We ask at which biaxial strain in its plane the ionisation energy of In6Se5S (single layer) reaches 6.122 eV, within 0.010 eV, and answer with MS2 calculations in VASP 6.6.1. The structures come from an earlier relaxation with r2SCAN. The answer has to come from a fixed set of settings, because runs are possible only at -1, 0, +1 and +2 %.

Our first setting is 0 %. It gives 6.151 eV. Too high. With only one run we lack a direction, so we calculate at -1 % and find 6.205 eV. If we draw a straight line through the last two results, it hits the target near +0.5 %. At +1 %, the nearest setting, we obtain 6.101 eV. The target, 6.122 eV, lies between the results for 0 % and +1 %, but neither is within the tolerance. The closest is +1 %, with 6.101 eV. A straight line between the two results reaches the target at about +0.6 %.